# Which of the crystals of space group Fm-3m reaches a target formation energy

This brief searches 11 crystals of space group Fm-3m for one whose formation energy is -0.6442 eV/atom, to within 0.1000 eV/atom. Each candidate is calculated in turn with r2SCAN, using the unnamed plane-wave code. Below, the mean nearest-neighbour distance of each candidate is given as found in earlier calculations.

| candidate | mean nearest-neighbour distance (Å) |
|---|---|
| ZrCoF6 | 2.0122 |
| InAu3 | 2.8853 |
| Sr2ZrSnO6 | 2.2119 |
| Ba2CoMoO6 | 2.1337 |
| Sr2MgTeO6 | 2.1041 |
| La2AlFeO6 | 2.0558 |
| NiCu6Pt | 2.5626 |
| Pt7Sn | 2.8163 |
| MnNi6O8 | 1.9983 |
| Zr6AlSnC2 | 2.4574 |
| ScTaPb2O6 | 2.1709 |

Among crystals of space group Fm-3m, a larger mean nearest-neighbour distance mostly goes with a higher formation energy, according to earlier results. The search uses this to choose the next candidate.

The search begins with NiCu6Pt. Its formation energy is -0.0474 eV/atom. The result lies above the target. The next candidate therefore has a smaller mean nearest-neighbour distance: Zr6AlSnC2, at 2.4574 Å, which gives -0.6459 eV/atom. That matches the target of -0.6442 eV/atom, so this is the crystal that was sought.